We search 15 crystals that contain cobalt for a transverse speed of sound of 3.762 km/s, within 0.090 km/s, running MACE-MPA-0 in MACE for one candidate at a time. We start from the volume per atom of each candidate, known from earlier calculations:

| candidate | structure | volume per atom (Å³) |
|---|---|---|
| CoAg2Sn | Pmm2 | 17.023 |
| Hf12CoAgBi4 | P-62m | 21.873 |
| Fe3Co2Cu7 | P-4m2 | 11.939 |
| CoNi2Cu4 | Imm2 | 11.501 |
| Al2GaCo3 | P4/mmm | 11.701 |
| TaCo2Ir | P4/mmm | 13.235 |
| AlCo | CsCl type | 11.578 |
| KAl9Co2 | P6/mmm | 17.904 |
| NbCo6W | P-6m2 | 11.915 |
| TaCoRe | P3m1 | 14.860 |
| Co5Pd3SiGe3 | P3m1 | 13.129 |
| HfCoNiSi2 | C2/m | 13.561 |
| TaCrCo | P3m1 | 13.635 |
| CoCuPd | P3m1 | 13.089 |
| FeCoNiPt | P4/mmm | 12.660 |

Earlier results for crystals that contain cobalt show that those with a larger volume per atom mostly have a lower transverse speed of sound. We use this to guide the choice. The calculation for TaCo2Ir, our first candidate, gives a transverse speed of sound of 3.079 km/s. Because the result is too low, AlCo is calculated next. Its volume per atom of 11.578 Å³ is smaller, and it yields 4.339 km/s. A linear estimate based on the last two results gives a volume per atom of about 12.337 Å³. The closest remaining candidate, FeCoNiPt with 12.660 Å³, gives 2.911 km/s. From the last two results, a linear estimate places the target at a volume per atom of about 12.015 Å³. Among the candidates left, Fe3Co2Cu7 with 11.939 Å³ is nearest. It gives 2.672 km/s. This step, to Fe3Co2Cu7, went against the expected trend and away from the target. So the volume per atom is only part of the picture, and the search continues. Because the result is too low, Al2GaCo3 is calculated next. Its volume per atom of 11.701 Å³ is smaller, and it yields 3.809 km/s. The value is within the tolerance, so the search ends with this crystal after five runs.